A crystal with a wanted formation energy among crystals that contain titanium

Using GPAW 26.7.0 and LDA, the formation energy of 14 crystals that contain titanium is calculated candidate by candidate until one reaches -1.3980 eV/atom within 0.1000 eV/atom.

From earlier calculations we already have the mean nearest-neighbour distance for every candidate:

| candidate | structure | mean nearest-neighbour distance (Å) |
|---|---|---|
| ZrTiSiGe | Pmm2 | 2.60 |
| Mg2HfTiO6 | R3 | 1.95 |
| TiAgRhRu | F-43m | 2.65 |
| HfTiB2 | P4/mmm | 2.31 |
| Ti4CdSnC2 | P-6m2 | 2.30 |
| Ti3InC | Pm-3m | 2.25 |
| Ti2MnAl2FePt2 | P-4m2 | 2.57 |
| Ba2TiSnO6 | Fm-3m | 2.14 |
| Ti4TaAl9Mo2 | Pmmm | 2.73 |
| TiAlCu2 | Heusler | 2.55 |
| TiCo2 | cubic Laves | 2.43 |
| TiSi3O8 | Pmmm | 1.78 |
| TiAgIrMo | Pmm2 | 2.71 |
| Ba4TiSnO8 | C2/m | 2.18 |

Among crystals that contain titanium, earlier results show that the formation energy is mostly higher where the mean nearest-neighbour distance is larger. This rule guides the search. For HfTiB2, the first candidate, the result is -0.3218 eV/atom. To bring the value down, Ba2TiSnO6 is calculated (mean nearest-neighbour distance 2.14 Å, smaller): -3.0394 eV/atom. From a linear estimate, the target corresponds to a mean nearest-neighbour distance near 2.24 Å. The closest remaining crystal is Ti3InC, at 2.25 Å, and its result is -0.6486 eV/atom. Next, a linear estimate gives a mean nearest-neighbour distance of about 2.22 Å, and Ba4TiSnO8, with 2.18 Å, is the closest candidate left. It gives -3.0160 eV/atom. Taken together, the results so far and the rule that guided the search place the wanted crystal at a mean nearest-neighbour distance between 2.18 Å and 2.25 Å. None of the untried candidates falls in that interval, so the search ends here without a match. The closest result was that of Ti3InC, at -0.6486 eV/atom.